Calculations with PBEsol in GPAW 26.7.0, one candidate at a time, are to find which of 11 films with (11-20) faces has an ionisation energy of 6.1 eV within 0.1 eV. The geometries come from an earlier relaxation with PBE. The band gap of each candidate, known from earlier calculations, is listed below.

```
candidate          crystal structure   film  band gap (eV)
LiNbO2(11-20)               P6_3/mmc  7.3 Å           0.41
Sn3Te2Se(11-20)                P-3m1  4.5 Å           1.06
CaGa2As2(11-20)                 R-3m  4.0 Å           1.04
CdSnTe3(11-20)                   R3m  8.8 Å           0.72
AlGaSbP(11-20)                   R3m  4.1 Å           1.64
GaAlP2(11-20)                   P3m1  9.7 Å           1.62
GaAlSb2(11-20)                   R3m  4.4 Å           1.16
CaBe2CS(11-20)                  P3m1  3.4 Å           1.18
BN(11-20)                   wurtzite  3.8 Å           2.11
MgBeO2(11-20)                   P3m1  6.1 Å           3.48
GeSn2Te2Se(11-20)               P3m1  6.5 Å           0.64
```

Among films with (11-20) faces, a larger band gap has mostly come with a higher ionisation energy in earlier results, which guides the selection. Starting with CdSnTe3(11-20), the result is 4.7 eV. The result is too low, which points to a larger band gap. The next candidate is therefore BN(11-20), with a band gap of 2.11 eV, and it gives 6.1 eV. The crystal sought is thus found, its value meeting the target of 6.1 eV within the tolerance.